Calculations with PET-MAD-S 1.6 in UPET show at which biaxial strain in the (0001) plane the mean nearest-neighbour distance of W2MoO9 (P-3m1) comes to 1.8889 Å, within 0.0006 Å. The available settings are -0.75, 0, +0.75 and +1.5 %. No others can be used.

A first run at 0 % gives 1.8929 Å. The current result is too high. Because stretching a crystal usually moves its atoms apart, the search turned to −0.75 %, which gave 1.8887 Å. The result lies within the tolerance. No further runs are needed. Between the runs, the value should equal 1.8889 Å at about −0.714 %.